For V2AlC (P6_3/mmc), we look for the pressure that gives a density of 5.38 g/cm³ within 0.01 g/cm³. The density is calculated with LDA, using VASP. Runs can be done at 0, 3, 6, 9 and 12 GPa, and at no other setting.

The first run, at 0 GPa, gives 5.09 g/cm³. At this point the result is too low. It is known that pressure raises the density. Applying this, the next setting is 3 GPa, and the run gives 5.17 g/cm³. The linear estimate from the last two runs is about 10.9 GPa. At 12 GPa, the nearest available setting, the result is 5.38 g/cm³. The target is reached at 12 GPa, where the result is 5.38 g/cm³. This required three runs.